The question addressed was at which share of S replaced by Se the mean nearest-neighbour distance of ZrS2 (single layer) attains 2.6761 Å, within 0.0100 Å. It was answered by PET-OMat-S calculations performed with UPET. For this search, computations are limited to the settings 0, 25, 50, 75 and 100 %.

A first calculation was made at 0 %, yielding 2.5743 Å. A value below the target was obtained in the first run, which used a setting at one end of the range. The search is therefore continued on the one remaining side, with 50 %. The result is 2.6159 Å. The target was approached but not reached. The setting was therefore advanced to 75 %, which gave 2.6490 Å. The last two results, joined by a straight line, place the target at about 95 %. At 100 %, the nearest setting available, 2.7055 Å was obtained. No setting is found that meets the tolerance. The results for the neighbouring settings 75 % and 100 % enclose the target of 2.6761 Å without reaching it closely enough. The best result, 2.6490 Å, is recorded for 75 %. Linear interpolation gives about 87 % as the point where the target would be met.